The aim is to find the pressure that gives LuTaO4 (P-4m2) a mean nearest-neighbour distance of 2.0661 Å, to within 0.0005 Å. We run calculations with PBEsol in GPAW to find it. Only the following settings are possible for the runs: 0, 5, 10 and 15 GPa.

We begin with a run at 0 GPa. It gives 2.0732 Å.

The value so far is too high. We know that pressure usually brings the atoms closer together. So the next run used 5 GPa. It gave 2.0695 Å.

We draw a straight line through the last two results. It meets the target at about 9.6 GPa. So we run at 10 GPa, the closest available setting, and get 2.0663 Å.

This is within the tolerance, and the search is finished.

The table below lists all runs in the order they were made.

| pressure (GPa) | mean nearest-neighbour distance (Å) |
|---|---|
| 0 | 2.0732 |
| 5 | 2.0695 |
| 10 | 2.0663 |